## A search over biaxial strain in the (0001) plane for a target effective hole mass of MgCdSn2O6 (R3)

The question here is which biaxial strain in the (0001) plane gives MgCdSn2O6 (R3) an effective hole mass of 2.235 mₑ, within 0.010 mₑ. We calculate the effective hole mass with PBEsol, using VASP. For this question, the available settings are -2, -1, 0 and +1 %, and we cannot compute any values in between.

We start at 0 % and obtain 2.179 mₑ.

The value lies below the target. Since a single run does not tell us the direction, we try +1 % next and obtain 2.234 mₑ. This meets the target of 2.235 mₑ within the tolerance, and the search finishes after two runs.